We're looking among 10 crystals that contain tin for one with a mean nearest-neighbour distance of 2.3043 Å, give or take 0.0200 Å. Each candidate is calculated with r2SCAN in VASP, one after the other. The table gives the mean atomic mass for each candidate, which we have already.

| candidate | structure | mean atomic mass (u) |
|---|---|---|
| Ti4PdPt3Sn4 | P-43m | 113.16 |
| GeSnO4 | I-4m2 | 42.56 |
| GeSn7 | Cm | 112.95 |
| Zn4Si3SnP8 | C2 | 44.52 |
| Si3Ge5SnPb | Cm | 77.33 |
| AgPd2Sn2 | P3m1 | 111.63 |
| Ag2SiSn | Pmn2_1 | 90.63 |
| Ca2NbSnO6 | I4/m | 38.78 |
| Cd2GeSnAs4 | I-4 | 89.48 |
| Zn2CdSnTe2Se2 | Cmm2 | 96.88 |

The choice is guided by earlier results for crystals that contain tin, in which a higher mean atomic mass mostly came with a larger mean nearest-neighbour distance. We start with Ca2NbSnO6, and its mean nearest-neighbour distance comes out at 2.1124 Å. The result is below the target, so we pick a crystal with a higher mean atomic mass, namely Zn4Si3SnP8 at 44.52 u, and get 2.2917 Å. That meets the target of 2.3043 Å within the tolerance, so this crystal is the answer. The search took two runs.